Among 10 crystals of space group C2/m, one with a band gap of 1.170 eV (tolerance 0.100 eV) is sought. Each candidate is calculated in turn at the PBE level in CP2K. The calculations were performed on structures previously relaxed with PBEsol.

The mean atomic mass of each candidate is already known and is listed below.

| candidate | mean atomic mass (u) |
|---|---|
| Sc4GaN5 | 32 |
| MnPd | 81 |
| TaAlO4 | 45 |
| Sc2GaBiN4 | 53 |
| AlCu | 45 |
| Hf2Nb3C2N3 | 70 |
| MoAs2 | 82 |
| NaLiMgGeO4 | 24 |
| K4CuAgP2 | 49 |
| Sr2PtTeO6 | 59 |

Among crystals of space group C2/m, a higher mean atomic mass has mostly been found together with a smaller band gap in earlier results. This trend is used to select candidates.

1. MoAs2 is calculated first and gives 0.000 eV.
2. Since the value is below the target, Hf2Nb3C2N3 is chosen next for its lower mean atomic mass of 70 u. It yields 0.000 eV.
3. Below target. Next is Sc2GaBiN4, with a lower mean atomic mass (53 u). Result: 1.093 eV.

The result matches the target, which identifies this crystal as the one sought and ends the search.